## Finding the biaxial strain in the (001) plane that sets the maximum zone-centre phonon frequency without LO shift of LiPtSi (half-Heusler)

Worked exercise: using PBEsol in VASP, determine the biaxial strain in the (001) plane for which the maximum zone-centre phonon frequency without LO shift of LiPtSi (half-Heusler) equals 453 cm⁻¹ to within 1 cm⁻¹. It should be borne in mind that the computations are limited to 0, +1, +2 and +3 %.

A first calculation at +2 % yields 446 cm⁻¹. The result falls short of the target, and one run gives no sense of direction, so the next trial is at +1 %. It returns 440 cm⁻¹. The straight line through the last pair of points crosses the target at about +3.2 %, so the next run is at +3 %, the nearest setting. It yields 453 cm⁻¹. The value is now close enough to 453 cm⁻¹, and no further runs are needed.